At which thickness of a film with (111) faces does the net spin moment per atom of Fe3Pt (Cu3Au type) reach 2.01 μB, give or take 0.01 μB? Calculations with LDA in FLEUR can answer that. These calculations start from structures that had already been relaxed with another method, PBEsol. Runs are possible at 4.2, 6.4, 8.5 and 10.6 Å, and at no other settings.

The search opens at 10.6 Å, with a result of 1.97 μB. The opening run sat at one end of the range of settings, and its value was too low. With only one direction left to explore, we move to 8.5 Å, which produces 2.01 μB. That is close enough, and the search ends.